Among 14 crystals that contain gallium, we look for one with an elastic constant C12 of 60.0 GPa, to within 5.0 GPa. Each candidate is calculated in turn, with MACE-MPA-0 in MACE.

From earlier calculations we already know the formation energy of each candidate:

```
candidate           formation energy (eV/atom)
AlGa4InAs6 (P3m1)                       -0.339
AlGa3O6 (R3)                            -2.282
LiGaO2 (P4_12_12)                       -2.155
LuGaIn2O6 (P-6m2)                       -2.251
Ga5SbAs4 (R3m)                          -0.292
Lu2GaInO6 (P-3m1)                       -2.594
AlGa5SbAs5 (P3m1)                       -0.325
GaIn3S6 (R3)                            -0.501
GaInSb2 (P4/mmm)                         0.045
Al2Ga3InP6 (P3m1)                       -0.443
TaGaN2 (P3m1)                           -0.473
AlGa3SbN3 (P3m1)                        -0.503
Sr3Ga2Se6 (I4/mmm)                      -1.263
Nb6GaIn (Pm-3)                          -0.094
```

The choice is guided by earlier results for crystals that contain gallium, in which those with a higher formation energy mostly have a lower elastic constant C12. We begin with GaIn3S6, which gives 74.0 GPa. The value is too high. Going to a higher formation energy, the next candidate is Ga5SbAs4 at -0.292 eV/atom, giving 35.8 GPa. Drawing a straight line through the two latest results, we expect the target near a formation energy of -0.424 eV/atom. We take Al2Ga3InP6 (-0.443 eV/atom) and get 55.5 GPa. That is within the tolerance, so the search is over.